From 11 sheets that contain selenium, a crystal with an energy above the bulk of 0.35 J/m², within 0.01 J/m², was sought. Each candidate was calculated individually with PBE+D3 in CP2K. For each candidate, the mean nearest-neighbour distance was already available from earlier calculations and is listed here.

| candidate | form | mean nearest-neighbour distance (Å) |
|---|---|---|
| Sn4SeS7 | 2 layers | 2.62 |
| In2SeS | 3 layers | 2.61 |
| SnSeS | single layer | 2.67 |
| GaInTeSe | 2 layers | 2.65 |
| GaSe | 4 layers | 2.47 |
| GaInSeS | single layer | 2.52 |
| BiSbTe2Se | single layer | 3.02 |
| InSe | 2 layers | 2.68 |
| InBiSe3 | 2 layers | 2.79 |
| Bi3Se4 | 2 layers | 2.93 |
| Bi2Se2S | 2 layers | 2.90 |

The choice was guided by earlier results for sheets that contain selenium, in which a larger mean nearest-neighbour distance mostly went with a higher energy above the bulk.

Starting with GaSe, we obtained 0.30 J/m².

The next candidate, InSe, was chosen for its larger mean nearest-neighbour distance of 2.68 Å, because the previous value was too low. It gave 0.30 J/m².

Since the value fell short of the target, the next candidate had a larger mean nearest-neighbour distance. This was Bi3Se4 (2.93 Å), which gave 0.39 J/m².

From the last two results, a straight line indicated a mean nearest-neighbour distance of about 2.82 Å. Of the crystals not yet calculated, InBiSe3 (2.79 Å) was closest and gave 0.35 J/m².

This crystal met the requirement, and the search ended after four runs.